# Finding a crystal with the wanted density among crystals that contain manganese

The question was which of 9 crystals that contain manganese had a density of 6.55 g/cm³, within 0.50 g/cm³. I calculated the density for one candidate at a time with LDA in ABINIT.

The mean atomic mass of each candidate was already known and is listed below.

| candidate | structure | mean atomic mass (u) |
|---|---|---|
| MnSe | zinc blende | 67.0 |
| MnO2 | R-3m | 29.0 |
| MnBr2 | CdI2 type | 71.6 |
| MnPt | P4/mmm | 125.0 |
| MnIr | R-3m | 123.6 |
| MnO | wurtzite | 35.5 |
| MnIr | P4/mmm | 123.6 |
| MnSe | rock salt | 67.0 |
| MnO2 | P-3m1 | 29.0 |

For crystals that contain manganese, a higher mean atomic mass had mostly gone with a higher density in earlier results. I chose candidates with that in mind. The search began with MnIr (R-3m), for which I got 16.78 g/cm³. Since the value was too high, I went for MnO, with a lower mean atomic mass of 35.5 u. It came out at 4.66 g/cm³. That was too low, so I took a crystal with a higher mean atomic mass next: MnSe (rock salt), with a mean atomic mass of 67.0 u. It gave 6.42 g/cm³. With this crystal inside the tolerance, the search was complete after three runs.